**Selection from crystals that contain rubidium by volume per atom**

Which of 13 crystals that contain rubidium has a volume per atom of 16.98 Å³, within 1.00 Å³? The volume per atom is calculated for one candidate at a time with PET-OMat-S in UPET. Known values of mean atomic mass for the candidates:

```
candidate   structure  mean atomic mass (u)
RbMnTe2         I-4m2                  98.9
CsRbICl          P4mm                  95.2
Cs2Rb2PCl        R-3m                  83.9
RbKLu2S4         C2/m                  75.3
RbB2C6           Amm2                  19.9
Rb4AgCl5         Immm                  62.7
Rb2CdSnBr6     P4/mmm                  88.1
Rb2TiF6         P-3m1                  37.0
RbKLa2S4         C2/m                  66.3
Rb2TeBr6        Fm-3m                  86.4
Rb2HfCdTe4      P-6m2                 121.5
Rb2InCuF6       Fm-3m                  46.3
Rb2Pd3Se4        Fddd                  89.6
```

Earlier results for crystals that contain rubidium show that those with a higher mean atomic mass mostly have a larger volume per atom. This guides the choice.

Run 1 is Cs2Rb2PCl. Its volume per atom is 48.70 Å³. To bring the value down, RbB2C6 is taken next, with a lower mean atomic mass of 19.9 u. It gives 14.96 Å³. To bring the value up, Rb2TiF6 is taken next, with a higher mean atomic mass of 37.0 u. It gives 17.24 Å³. This is the crystal sought, and the search ends.